Here I look among 13 films with (11-20) faces for one with an electron affinity of 4.28 eV within 0.07 eV, calculating each candidate in turn with PBEsol+D3(BJ) in GPAW 26.7.0. The structures used here had already been relaxed with r2SCAN. Here is the band gap of each candidate as known from earlier calculations.

```
candidate	crystal structure	film	band gap (eV)
Al2SbAs(11-20)	R3m	10.5 Å	0.5
In2SbAs(11-20)	R3m	8.9 Å	0.7
Zn3SeS2(11-20)	P3m1	3.9 Å	2.7
CdSe(11-20)	wurtzite	8.6 Å	1.6
GaInSbP(11-20)	P3m1	4.2 Å	1.4
Ga2AsP(11-20)	R3m	11.8 Å	1.0
Al2GaAs2P(11-20)	P3m1	7.9 Å	1.1
Al2InP3(11-20)	P3m1	6.0 Å	0.6
AlBN2(11-20)	P3m1	5.7 Å	2.4
Ga2AsN(11-20)	P3m1	7.1 Å	0.6
GePb2C(11-20)	R3m	4.0 Å	0.5
Cs3BrCl2(11-20)	P-3m1	9.9 Å	3.9
ZnHgTeSe(11-20)	P3m1	10.8 Å	0.8
```

I choose using a trend from earlier results for films with (11-20) faces: where the band gap is larger, the electron affinity is mostly smaller. For ZnHgTeSe(11-20), my first candidate, I obtain 4.51 eV. The result is above the target. Next I try Al2GaAs2P(11-20), whose band gap is larger (1.1 eV), and obtain 4.23 eV. That matches the target of 4.28 eV within the tolerance, so I stop here.